A longitudinal speed of sound of 3.49 km/s is wanted, within 0.08 km/s. The candidates are 10 crystals of space group I-42d. Each is calculated in turn, with PBEsol in GPAW. Earlier calculations give the following values of mean nearest-neighbour distance for the candidates.

| candidate | mean nearest-neighbour distance (Å) |
|---|---|
| GaAuTe2 | 2.6656 |
| CdGeP2 | 2.3899 |
| AlAgTe2 | 2.6593 |
| CdGeAs2 | 2.4936 |
| AlAgSe2 | 2.4565 |
| CdSiP2 | 2.3272 |
| Ga2GeS | 2.4283 |
| AlAgS2 | 2.3267 |
| ZnSiAs2 | 2.3881 |
| Ga2GeSe | 2.4631 |

Earlier results are available for crystals of space group I-42d. They show that those with a larger mean nearest-neighbour distance mostly have a lower longitudinal speed of sound, and the candidates are chosen accordingly.

A first calculation is made for AlAgS2. It gives 5.08 km/s. This is too high. So a crystal with a larger mean nearest-neighbour distance is taken next: AlAgTe2, with 2.6593 Å. It gives 3.70 km/s. The target is placed at a mean nearest-neighbour distance of about 2.7099 Å by a straight line. The nearest candidate left is GaAuTe2, with 2.6656 Å. It gives 3.37 km/s. Among the untried candidates, none has a mean nearest-neighbour distance between 2.6593 Å and 2.6656 Å. This interval is where the wanted crystal is expected, given the results so far and the search rule. The search is therefore ended without a hit. The closest value was 3.37 km/s, for GaAuTe2.